# Finding the thickness of a film with (11-20) faces that gives Si3C (R3m) a specified surface energy

This problem asks for the thickness of a film with (11-20) faces that brings the surface energy of Si3C (R3m) to 1.09 J/m², within 0.01 J/m². Each run is a WC calculation in SIESTA 5.4.2. Only the settings 4.9, 6.6, 8.2 and 9.9 Å are available for the runs.

At 9.9 Å, the first calculation yields 1.02 J/m².

The first run, at the extreme setting, gave a value that was too low, which leaves only one direction open. The run at 8.2 Å comes next and yields 1.09 J/m². The result agrees with the target of 1.09 J/m² within the tolerance, so the search is complete after two runs.